This search looks for the biaxial strain in the (0001) plane at which the band gap of Al2O3 (R3m) comes to 4.53 eV, to within 0.03 eV. PBE calculations, run in Quantum ESPRESSO 7.5. We can compute at -3, -2, -1 and 0 %, and at no setting in between.

First run at 0 % gives 3.98 eV. Too low on the first run, which already used an extreme setting. The search can only continue on the opposite side. -2 % gives 4.35 eV.

Straight-line estimate: -3.0 %. Next run at -3 %, the nearest available, returns 4.55 eV. The target is met within tolerance after three runs. No further runs.

The table gives all runs described here, in chronological order.

```
strain (%)  band gap (eV)
0                    3.98
-2                   4.35
-3                   4.55
```